Calculations with PBEsol in Quantum ESPRESSO are used to find the pressure that brings the volume per atom of PbS (rock salt) to 23.9 Å³ within 0.1 Å³. Calculations are available only at the following settings: 0, 1.5, 3 and 4.5 GPa.

At 1.5 GPa, the initial run gives 25.1 Å³.

The value so far is too high. Since pressure lowers the volume per atom, the next run uses 4.5 GPa, which gives 24.0 Å³. The result is close enough to the target, and the search stops after two runs.